### Selection by mean nearest-neighbour distance among crystals of two elements

This entry records a search among 9 crystals of two elements for one with a mean nearest-neighbour distance of 1.6348 Å, to within 0.0200 Å. Candidates are calculated one after another using PBE+D3(BJ)-ATM in the unnamed plane-wave code. For all candidates, the mean atomic mass is available in advance. The values are as follows.

| candidate | structure | mean atomic mass (u) |
|---|---|---|
| P2O3 | P-3m1 | 21.99 |
| MoO2 | rutile | 42.65 |
| SiO2 | P3_121 | 20.03 |
| AlN | P6_3/mmc | 20.49 |
| NbO2 | I4_1/amd | 41.63 |
| BN | wurtzite | 12.41 |
| LiAg3 | P6_3/mmc | 82.64 |
| TiO2 | P4_2/mnm | 26.62 |
| AlN | zinc blende | 20.49 |

Previous results for crystals of two elements point to a common tendency, namely that a higher mean atomic mass mostly accompanies a larger mean nearest-neighbour distance. This informs the choice.

1. Starting with MoO2, the result was 2.0020 Å.
2. Too high. Following the rule of thumb, P2O3 was chosen next for its lower mean atomic mass of 21.99 u, and it gave 1.6379 Å.

This identifies the crystal in question, and no further candidates were examined.